The question addressed here is what pressure gives SiGeO4 (C2/m) a volume per atom of 8.586 Å³, to within 0.010 Å³. Each step is a calculation with PBEsol, carried out in Quantum ESPRESSO. The available settings are limited to 0, 1.5, 3 and 6 GPa.

Starting at 3 GPa, the value obtained is 8.540 Å³.

It is known that pressure lowers the volume per atom. As the value at this point was too low, 1.5 GPa was chosen next and returned 8.589 Å³. That lies close enough to 8.586 Å³, and the search stops after two runs.